# Pressure as a control on the mean nearest-neighbour distance of Si7Ge3 (R3m)

This search looks for the pressure that brings the mean nearest-neighbour distance of Si7Ge3 (R3m) to 2.409 Å within 0.002 Å. All runs use GFN1-xTB in tblite. Runs are possible at 0, 1.5, 3 and 6 GPa only, so the answer has to be one of these settings.

The search begins at 1.5 GPa, with a result of 2.422 Å.

It is known that pressure usually brings the atoms closer together. With the current value too high, this points to 3 GPa, and the result there is 2.410 Å.

With this value inside the tolerance, the search stops after two runs.